## Finding a crystal with a chosen mean nearest-neighbour distance among crystals of two elements

We search 11 crystals of two elements for a mean nearest-neighbour distance of 3.232 Å, within 0.020 Å, calculating one candidate at a time with PW91 in GPAW.

We already know the mean atomic mass of every candidate, so we list it here:

| candidate | structure | mean atomic mass (u) |
|---|---|---|
| LaTe | rock salt | 133 |
| TaAl3 | I4/mmm | 65 |
| NaH | rock salt | 12 |
| MgAu | CsCl type | 111 |
| Mg2Pb | antifluorite | 85 |
| MoB2 | P6_3/mmc | 39 |
| Si3Ge5 | P-43m | 56 |
| MgTe | wurtzite | 76 |
| FePd3 | Cu3Au type | 94 |
| TiNi | CsCl type | 53 |
| AlIr | CsCl type | 110 |

Earlier results for crystals of two elements show that those with a higher mean atomic mass mostly have a larger mean nearest-neighbour distance. We use that to pick which candidate to try.

We begin with Mg2Pb and get 2.985 Å. Too low. We move to a higher mean atomic mass and take MgAu, whose mean atomic mass is 111 u. It gives 2.864 Å. That goes against the rule of thumb: MgAu takes us away from the target. Clearly mean atomic mass isn't the whole story, so we continue. Since we're below the target, we try LaTe, with its higher mean atomic mass of 133 u. It gives 3.240 Å. This crystal meets 3.232 Å, and we need to look no further.